## The pressure that gives NbB2 (P6/mmm) a chosen mean nearest-neighbour distance

At which pressure does NbB2 (P6/mmm) have a mean nearest-neighbour distance of 1.9761 Å, to within 0.0008 Å? We address this with LDA calculations in GPAW. The set of possible settings was limited to 0, 2, 4, 6 and 8 GPa.

The first run, at 0 GPa, gives 1.9842 Å. The value obtained so far is too high. Since pressure usually brings the atoms closer together, the search moves to 2 GPa. This run gives 1.9802 Å. Fitting a straight line to the last two runs points to about 4.0 GPa. We take 4 GPa as the nearest option. The result is 1.9763 Å. The result falls within the tolerance. In total, the search took three runs.